Finding a crystal with the right volume per atom among crystals of space group P-1 that contain sulfur

We have 13 crystals of space group P-1 that contain sulfur and want the one whose volume per atom is 29.899 Å³, within 0.500 Å³. Each candidate gets its own PBE+D3(BJ) calculation in GPAW, one after another.

Here is the mean atomic mass for each candidate, known before we start:

| candidate | mean atomic mass (u) |
|---|---|
| Sb4Te5S | 115.7 |
| Pt2Se3S | 109.9 |
| MnS2 | 39.7 |
| As2S3 | 49.2 |
| Re3S4Cl | 90.3 |
| Ti2NbSnS8 | 47.0 |
| NbSeSBr2 | 72.7 |
| ReSeS | 99.1 |
| MnReS4 | 61.6 |
| Zr3Se2S4 | 62.2 |
| Sn3Se2S4 | 71.4 |
| Sn3Se4S2 | 81.8 |
| Sb8Te10SeS | 118.1 |

For crystals of space group P-1 that contain sulfur, earlier results show that the mean atomic mass and the volume per atom mostly rise together, with a higher mean atomic mass going along with a larger volume per atom, and that guides the search.

Beginning with Sn3Se2S4, we get a volume per atom of 23.501 Å³. Since that is too low, Pt2Se3S, with a higher mean atomic mass of 109.9 u, is next. Result: 19.179 Å³. That went the wrong way: Pt2Se3S takes us further from the target, which shows the mean atomic mass alone doesn't decide it. We keep going. We're below the target, so we pick Sb8Te10SeS, whose mean atomic mass of 118.1 u is higher. That gives 30.336 Å³. That settles it: this crystal is the one we were looking for.